# Biaxial strain in the (0001) plane as a means to set the elastic constant C11 of C (P6_3/mmc)

The aim here is to find the biaxial strain in the (0001) plane that gives C (P6_3/mmc) an elastic constant C11 of 1060 GPa, within 5 GPa. All runs use rev-vdW-DF2, in Quantum ESPRESSO 7.5. Values can be obtained at 0, +0.5, +1 and +1.5 %, but not in between.

The search starts at +1 %. This gives 987 GPa. The result is too low, but one run cannot show which way to move. A second run at +1.5 % gives 953 GPa. By a linear estimate from the last two runs, the target lies at about -0.07 %. The next run is at 0 %, the closest setting. It gives 1058 GPa. With this, the target is reached. Three runs were needed in total.

Every run described so far appears in the table below, in the order in which it was done.

| strain (%) | C11 (GPa) |
|---|---|
| 1 | 987 |
| 1.5 | 953 |
| 0 | 1058 |